## Which of the crystals of three elements reaches a given maximum zone-centre phonon frequency without LO shift

The runs below search 12 crystals of three elements for one whose maximum zone-centre phonon frequency without LO shift is 405 cm⁻¹, allowing 20 cm⁻¹ either way. Each run covers one candidate and uses HISS in the unnamed plane-wave code. The following table collects the mean nearest-neighbour distance of the candidates, as found in earlier calculations.

\begin{tabular}{lrr}
\hline
candidate & structure & mean nearest-neighbour distance (Å) \\
\hline
Ti3C2N & I4/mmm & 2.118 \\
Nb2NiSi2 & Immm & 2.396 \\
ScIn3N4 & P-43m & 2.114 \\
MnAlCu2 & Heusler & 2.612 \\
Y3Zn2Cu & P4/mmm & 3.064 \\
CsPbBr3 & Pnma & 3.104 \\
CdGeP2 & I-42d & 2.379 \\
CdSiAs2 & I-42d & 2.423 \\
Mg4TeSe3 & Pm-3m & 2.796 \\
Cd2SiO4 & I4/mmm & 1.911 \\
BaMgAl3 & I-4m2 & 2.899 \\
Al2PtIr & Heusler & 2.613 \\
\hline
\end{tabular}

Among crystals of three elements, earlier results suggest that the maximum zone-centre phonon frequency without LO shift mostly falls as the mean nearest-neighbour distance rises. The search uses this to choose the next candidate.

1. Nb2NiSi2 is calculated first, with a result of 506 cm⁻¹.
2. The last result is too high, so a crystal with a larger mean nearest-neighbour distance is next: MnAlCu2, whose mean nearest-neighbour distance is 2.612 Å. It gives 260 cm⁻¹.
3. By a linear estimate from the last two results, the target corresponds to a mean nearest-neighbour distance near 2.485 Å. The closest remaining candidate is CdSiAs2 (2.423 Å), which yields 411 cm⁻¹.

With this result the search is complete. It took three runs in total.